Here is our question. At which biaxial strain in its plane does the band gap of InSe (single layer) reach 2.560 eV, within 0.030 eV? We answer it with HSE06@PBE calculations in GPAW 26.7.0. Keep in mind how the structures were prepared. They were relaxed earlier with PBEsol. Only the following settings can be chosen for a run: -1.5, -0.75, 0, +0.75 and +1.5 %.

At 0 %, the first calculation yields 2.412 eV. The value falls short of the target. To learn which way to go, we need another point. At +1.5 % we obtain 2.097 eV.

The last two runs define a straight line. That line hits the target near −0.70 %. We run at −0.75 %, the nearest setting, and obtain 2.556 eV. This value lies within the tolerance. The search ends after three runs.

Every run we made so far appears in the table below. The runs are listed from first to last.

```
strain (%)  band gap (eV)
0                   2.412
1.5                 2.097
−0.75               2.556
```